The aim here is to find the pressure that gives CdCl2 (R-3m) a lattice parameter c of 16.099 Å, within 0.070 Å. All runs use PBE+D3(BJ), in Quantum ESPRESSO 7.5. The calculations cover only the settings 0, 1.5, 3 and 6 GPa.

The first run, at 0 GPa, gives 17.564 Å. So far the value is too high. It is known that pressure usually shortens the lattice parameters. The search therefore moves to 3 GPa, which gives 16.509 Å. The result moved the right way, not far enough. The search goes on to 6 GPa, which gives 16.090 Å. This lies close enough to the target of 16.099 Å. The search stops after three runs. Interpolating between the runs gives about 5.94 GPa for exactly 16.099 Å.